Tuning the band gap of InS (C2/m) by biaxial strain in the (001) plane

Search over biaxial strain in the (001) plane for InS (C2/m). Target band gap: 0.51 eV within 0.01 eV. Each run is a revPBE+D3(BJ) calculation in CP2K 2026.2. Calculations can be done for -1, -0.5, 0, +0.5 and +1 % and for no other settings.

Run 1, at 0 %: 0.57 eV.

This is too high. One run does not show which way to go, so a second run is made at -0.5 %. It gives 0.64 eV.

By a straight line through the last two results, the target lies near +0.43 %. +0.5 % is the closest setting available. It yields 0.51 eV.

This is within the tolerance. The search ends here.

Each run from the steps above is listed here. The order is the order of the runs.

| strain (%) | band gap (eV) |
|---|---|
| 0 | 0.57 |
| -0.5 | 0.64 |
| 0.5 | 0.51 |